# A search over the pressure for a target lattice parameter c of HfGeO4 (I4_1/a)

At which pressure does HfGeO4 (I4_1/a) attain a lattice parameter c of 10.34 Å within 0.02 Å? I address this question with PBEsol in VASP. The settings available to me were 0, 5, 10 and 20 GPa, and I have no results in between.

My first run, at 0 GPa, gives 10.44 Å. At this point my result was too high. It is known that pressure usually shortens the lattice parameters, so the next setting I chose was 5 GPa, and it yielded 10.35 Å. The result agrees with 10.34 Å within the tolerance, which concluded the search. In total I made two runs.